At what biaxial strain in the (0001) plane does NbWO4 (P-6m2) have a density of 8.31 g/cm³, within 0.02 g/cm³? PBE+D3(BJ) runs in the unnamed code are used to find out. At -3, -2, -1 and 0 % a run is possible, and at no other setting.

Run one: 0 %, giving 7.92 g/cm³. So far the result is too low, and stretching a crystal usually lowers its density. That points to −2 %, which gives 8.18 g/cm³.

Drawing a straight line through the last two results puts the target at about −3.0 %. The run at −3 %, the nearest setting, gives 8.32 g/cm³. Close enough to 8.31 g/cm³. The search stops after three runs.